The task is to find the pressure that brings the mean nearest-neighbour distance of MgZrF6 (Fm-3m) to 1.95 Å, within 0.01 Å, with PBE calculations in VASP. No settings other than 0, 5, 10 and 20 GPa were accessible to the calculations.

At 20 GPa, the first run yields 1.86 Å.

It is known that pressure usually brings the atoms closer together. As the current value is too low, the next run uses 5 GPa and gives 1.95 Å.

The result meets the target of 1.95 Å within the tolerance, so the search stops here.